**Pressure as a means of adjusting the lattice parameter b of InBSbN (Cm)**

We searched for the pressure at which the lattice parameter b of InBSbN (Cm) equals 5.6034 Å to within 0.0100 Å. All runs used PBE+D3(BJ) as implemented in VASP 6.6.1. Runs can be performed at 0, 0.5, 1 and 1.5 GPa, and at no other setting.

A first calculation at 1 GPa yielded 5.6522 Å. So far the result is too high. It is known that pressure usually shortens the lattice parameters. The search therefore moves to 1.5 GPa. There the value is 5.5980 Å. This meets the tolerance. In total, the search required two runs.